Wanted is the pressure at which the Young's modulus of AlCo (CsCl type) comes to 353.7 GPa, give or take 3.0 GPa. The answer comes from calculations with PBEsol in VASP. Runs are possible only at 0, 3, 6, 9 and 12 GPa.

The first run, at 0 GPa, gives 296.1 GPa. At the extreme setting of the first run, the value is too low. This leaves settings on one side only. The search moves to 3 GPa. It gives 311.3 GPa. A linear estimate from the last two runs puts the target at about 11.4 GPa. The closest setting on offer is 12 GPa. It gives 354.9 GPa. This is within the tolerance of the target. The search ends with three runs in total.